Goal: the thickness of a hydrogen-capped film with (111) faces at which the minimum direct gap of C (diamond) reaches 3.39 eV, within 0.02 eV. Calculations use HSE06 in VASP. The input structures had been relaxed with PBEsol first. The available settings are 6.2, 8.2, 10.3 and 12.3 Å. No others can be run.

First setting 8.2 Å. The value comes out as 3.52 eV. The value lies above the target. A second run at 12.3 Å should show the direction. It gives 3.31 eV.

The results at 8.2 Å and 12.3 Å lie on either side of the target. 10.3 Å sits between them and gives 3.38 eV. The target was 3.39 eV. This result is within the tolerance. No further runs are needed.